We look for the biaxial strain in the (001) plane that brings the volume per atom of CdO (rock salt) to 12.94 Å³, to within 0.02 Å³, calculating with TM in VASP 6.6.1. Calculations were possible only at -1.6, -0.8, 0, +0.8 and +1.6 %.

The search begins at +0.8 %, with a result of 13.29 Å³.

The value so far is too high. Since stretching a crystal usually gives it more volume, the next setting should lie on the side that corrects this, so we try -0.8 %, which gives 13.06 Å³.

Drawing a straight line through the last two results, we expect the target at about -1.63 %. The nearest setting we can use is -1.6 %. It gives 12.95 Å³.

This run, at -1.6 %, gives 12.95 Å³ and meets the target, so we stop after three runs.

All of the runs described above are gathered in the table that follows, in the order they were made.

```json
[
  {"strain (%)": 0.8, "volume per atom (Å³)": 13.29},
  {"strain (%)": -0.8, "volume per atom (Å³)": 13.06},
  {"strain (%)": -1.6, "volume per atom (Å³)": 12.95}
]
```